**Matching a target maximum zone-centre phonon frequency without LO shift within crystals that contain barium**

Among 12 crystals that contain barium, one with a maximum zone-centre phonon frequency without LO shift of 690.4 cm⁻¹ is sought. The tolerance is 20.0 cm⁻¹. Calculations use PBE in the unnamed plane-wave code and cover one candidate per run.

Input data: the mean nearest-neighbour distance of each candidate, from earlier calculations.

```json
[
  {"candidate": "Ba2YNbO6", "structure": "Fm-3m", "mean nearest-neighbour distance (Å)": 2.23},
  {"candidate": "Ba4ZnCdSn2", "structure": "R-3m", "mean nearest-neighbour distance (Å)": 3.63},
  {"candidate": "Ba2CoMoO6", "structure": "Fm-3m", "mean nearest-neighbour distance (Å)": 2.15},
  {"candidate": "Ba2CaCl6", "structure": "I4/mmm", "mean nearest-neighbour distance (Å)": 2.87},
  {"candidate": "Ba2HfNbO6", "structure": "P4/mmm", "mean nearest-neighbour distance (Å)": 2.24},
  {"candidate": "Ba2SrSn3O9", "structure": "P4/mmm", "mean nearest-neighbour distance (Å)": 2.24},
  {"candidate": "Ba2H3S6N", "structure": "P-62m", "mean nearest-neighbour distance (Å)": 1.79},
  {"candidate": "CsBa2AsBr2", "structure": "P-6m2", "mean nearest-neighbour distance (Å)": 3.44},
  {"candidate": "Ba2MnO3", "structure": "C2/c", "mean nearest-neighbour distance (Å)": 2.24},
  {"candidate": "BaF2", "structure": "fluorite", "mean nearest-neighbour distance (Å)": 2.70},
  {"candidate": "BaSrZr2O6", "structure": "Amm2", "mean nearest-neighbour distance (Å)": 2.23},
  {"candidate": "Ba2TiPbO6", "structure": "P4mm", "mean nearest-neighbour distance (Å)": 2.15}
]
```

Earlier results for crystals that contain barium show a trend. Those with a larger mean nearest-neighbour distance mostly have a lower maximum zone-centre phonon frequency without LO shift. This guides the choice of candidates.

The first calculation is for Ba2MnO3. The result is 538.1 cm⁻¹.

The last result is too low. A crystal with a smaller mean nearest-neighbour distance is next. This is Ba2CoMoO6, with a mean nearest-neighbour distance of 2.15 Å. It gives 693.9 cm⁻¹.

Its value meets the target of 690.4 cm⁻¹ within the tolerance. The search stops with this crystal.